This section seeks, among 14 crystals of space group R3, a crystal whose minimum direct gap equals 5.091 eV to within 0.200 eV, with each candidate calculated in turn using LAK as implemented in VASP 6.6.1. The calculations start from crystal structures that had already been relaxed with PBE.

Already known for each candidate is the mean atomic mass, which the following table lists.

\begin{tabular}{lr}
\hline
candidate & mean atomic mass (u) \\
\hline
TaNbAg2O6 & 59 \\
Mg2ZrGeO6 & 31 \\
ZnCdSn2O6 & 51 \\
Ru4SiGe3 & 81 \\
Al3GaO6 & 25 \\
Zn2GeSnO6 & 42 \\
ScGaBi2O6 & 63 \\
Sc3InO6 & 35 \\
AlGa2InSe6 & 76 \\
AlGaO3 & 29 \\
Cd2WGeO6 & 58 \\
Sc2AlGaO6 & 28 \\
Li2TaNbO6 & 38 \\
Na2Nb2Se3O3 & 52 \\
\hline
\end{tabular}

Previous results for crystals of space group R3 suggest an opposing trend: where the mean atomic mass is higher, the minimum direct gap is mostly smaller, and the search draws on this.

For the first candidate, Na2Nb2Se3O3, the result is 1.108 eV.

This falls short of the target, and the search therefore turns to a crystal with a lower mean atomic mass, namely Al3GaO6 (25 u). Its result is 5.725 eV.

Drawing a straight line through the two most recent results places the target near a mean atomic mass of 29 u, so AlGaO3, the closest of those left at 29 u, is calculated next and yields 4.698 eV.

A linear estimate from the two latest results gives a mean atomic mass of about 27 u for the target, and Sc2AlGaO6, which at 28 u comes nearest among the remaining crystals, gives 5.191 eV.

This crystal is therefore the one that was sought, and the search ends here.